Searching crystals that contain nitrogen for a given effective electron mass

Among 10 crystals that contain nitrogen, we look for one with an effective electron mass of 0.12 mₑ, within 0.01 mₑ, calculating each candidate separately with WC in FLEUR MaX-R8.1. The structures used here come from an earlier relaxation with PBEsol.

The minimum direct gap of each candidate is known from earlier calculations and is listed below.

```
candidate  structure  minimum direct gap (eV)
Y2In5N7         R-3m                      0.8
YGa2N3          Immm                      1.0
InBN2          P-4m2                      0.8
Sc2GaN3         Immm                      1.7
GaAlN2          C2/m                      2.3
ScInN2          P3m1                      1.4
Sc2GaN3        P-3m1                      2.0
Y2GaN3        I4/mmm                      0.7
YScN2           P3m1                      1.9
YGaN2          P-4m2                      1.7
```

The choice here is guided by earlier results for crystals that contain nitrogen: a larger minimum direct gap mostly comes with a larger effective electron mass. First in line is GaAlN2, with a calculated value of 0.32 mₑ. Too high. A smaller minimum direct gap should help, so Sc2GaN3 (Immm) (1.7 eV) comes next and yields 0.37 mₑ. Against expectation, Sc2GaN3 (Immm) gives a value further from the target, so the minimum direct gap is only part of the picture. The search continues. To bring the value down, the search moves to a smaller minimum direct gap. With 0.8 eV, Y2In5N7 is chosen, and it gives 0.12 mₑ. This crystal is the one that was looked for, and the search ends here.